Finding the right density of states near the Fermi level among crystals that contain ruthenium

Here we search 8 crystals that contain ruthenium for a density of states near the Fermi level of 0.50 states/eV per atom. The tolerance is 0.03 states/eV per atom. We calculate one candidate after the other with rSCAN in VASP 6.6.1. Before these calculations, the structures had been relaxed with PBEsol.

For each candidate we already know the mean atomic mass. The table lists it.

| candidate | structure | mean atomic mass (u) |
|---|---|---|
| Co2RhRu | P3m1 | 80.46 |
| HfRuN2 | P4/mmm | 76.89 |
| HfPtRuSi2 | I-4m2 | 106.16 |
| PtRu3 | R-3m | 124.57 |
| Hf2NiRu | P4/mmm | 129.19 |
| La2ScRuO6 | Fm-3m | 51.98 |
| SrRuO3 | cubic perovskite | 47.34 |
| La2AlRuO6 | P4/mmm | 50.19 |

To choose, we use what earlier results show for crystals that contain ruthenium. Those with a higher mean atomic mass mostly have a higher density of states near the Fermi level as well.

1. Our first calculation is for La2AlRuO6. It gives 0.17 states/eV per atom.
2. This is too low, so we go to a crystal with a higher mean atomic mass. That is Co2RhRu, with 80.46 u. Its result is 1.00 states/eV per atom.
3. We are above the target. So we look for a lower mean atomic mass. La2ScRuO6, at 51.98 u, gives 0.31 states/eV per atom.
4. Too low. The next candidate should have a higher mean atomic mass. We choose HfRuN2, whose mean atomic mass is 76.89 u, and get 0.49 states/eV per atom.

That is close enough to 0.50 states/eV per atom. This crystal is the one we wanted.